**Screening single layers for a target electron affinity**

An electron affinity of 6.21 eV, with a tolerance of 0.08 eV, is to be found among 8 single layers. Each candidate is calculated separately with revTPSS in VASP. All structures were relaxed with PBEsol before these calculations were carried out. The following table lists the previously calculated band gap of each candidate.

```
candidate	band gap (eV)
BiAsTeSe2	0.750
GaSe	2.347
ScSbS3	1.782
BiSbTeSe2	0.965
HfSnS4	0.413
AlP	2.617
Al4PN3	1.866
ScBiTeSe2	0.897
```

The choice was guided by a trend seen in earlier results for single layers: a larger band gap mostly comes with a smaller electron affinity.

ScSbS3 was calculated first and gives 4.27 eV. This is too low, so a crystal with a smaller band gap is taken next: HfSnS4, with a band gap of 0.413 eV. It gives 6.19 eV. This is therefore the crystal that was being looked for, with the target of 6.21 eV met within tolerance.